Finding the share of Se replaced by Te that gives a target band gap for Ge2SeS (Pmn2_1)

The aim is the share of Se replaced by Te at which Ge2SeS (Pmn2_1) has a band gap of 0.765 eV (tolerance 0.020 eV). Runs were done with revPBE in VASP. Before these calculations, all crystal structures were relaxed with rev-vdW-DF2. There are no runs outside 0, 25, 50, 75 and 100 %, so intermediate settings cannot be checked.

First run, at 75 %: 0.448 eV.

The value is below target. To find the direction, a second run at 100 % gives 0.364 eV.

Wrong direction. Going to the other side, at 50 %, gives 0.543 eV.

Right direction, too short. Going further, to 25 %, gives 0.644 eV.

That step went the right way but not far enough, so next is 0 %: 0.756 eV.

The target was 0.765 eV, and this result is within the tolerance, which ends the search.